Which of 13 crystals that contain gallium has a band gap of 1.072 eV, within 0.040 eV? I worked through them one at a time with PBEsol calculations in Quantum ESPRESSO. For each candidate I already had the mean atomic mass, shown in this table.

| candidate | mean atomic mass (u) |
|---|---|
| Ga5B2N7 (R3m) | 33.45 |
| Ga2In2TeSe3 (Fmm2) | 91.70 |
| Ga2InSb2As (I-4m2) | 95.45 |
| Ga2In4As5P (C2) | 83.69 |
| GaB2SbN2 (Cm) | 40.19 |
| Sr2VGaN4 (P4mm) | 43.99 |
| Sc3GaInN5 (Cm) | 38.94 |
| AlGaIn2Sb2As2 (Cm) | 89.96 |
| Al3GaInSb5 (Cm) | 87.43 |
| Ga4AsPN2 (P2_1) | 51.60 |
| AlGaAg2O4 (P-6m2) | 47.06 |
| Ga2B2PN3 (Amm2) | 29.26 |
| AlGa4N5 (R-3m) | 37.59 |

I chose the next candidate using a trend from earlier results: for crystals that contain gallium, a higher mean atomic mass mostly means a smaller band gap.

For Sc3GaInN5, my first candidate, the band gap is 1.012 eV.

That is too low. The next candidate has a lower mean atomic mass. It is AlGa4N5, at 37.59 u, and it gives 1.094 eV.

So this is the crystal I was looking for.